The question here is which of 10 crystals of space group I-4m2 has a band gap of 1.4 eV, within 0.1 eV. The band gap is calculated with HSE06@PBE in GPAW 26.7.0, one candidate at a time. These calculations start from structures previously relaxed with r2SCAN. Below we list the mean atomic mass of all candidates, which is already known.

| candidate | mean atomic mass (u) |
|---|---|
| AlGa2N3 | 34.7 |
| AlGa2SbAs2 | 73.0 |
| AlGa2As3 | 65.2 |
| Si2Sn | 58.3 |
| Zn3SeS2 | 56.5 |
| ZrHfS4 | 66.3 |
| Cd3Se2S | 87.9 |
| AlGa2P3 | 43.2 |
| ZrHfO4 | 55.6 |
| ZrSnS4 | 56.4 |

In earlier results for crystals of space group I-4m2, the mean atomic mass and the band gap mostly move in opposite directions, those with a higher mean atomic mass having a smaller band gap. We follow this trend in choosing.

Starting with AlGa2N3, we obtain 3.8 eV. Being above the target, this points to a higher mean atomic mass, so we try Zn3SeS2 at 56.5 u. It yields 2.8 eV. Joining the two most recent results by a straight line, the target should lie at a mean atomic mass of roughly 87.0 u. We therefore try Cd3Se2S (87.9 u) and obtain 1.5 eV. This crystal is the one we were looking for, found after three runs.